The search determines the strain along [110] under uniaxial stress at which the transverse strain of HfO2 (P4_2/nmc) reaches 0.19 % to within 0.03 %, using r2SCAN calculations in VASP 6.6.1. Values exist only at -1.6, -0.8, +0.8 and +1.6 %, with no intermediate settings.

The first run, at +1.6 %, gives -0.29 %.
The result is too low, and because a crystal that is stretched in one direction usually shrinks across it, the correction points toward +0.8 %. The run there gives -0.15 %.
A straight line through the last two runs reaches the target at about -1.14 %, and the nearest available setting, -0.8 %, gives 0.17 %.
As this lies within the tolerance, no further runs are needed. The search took three runs.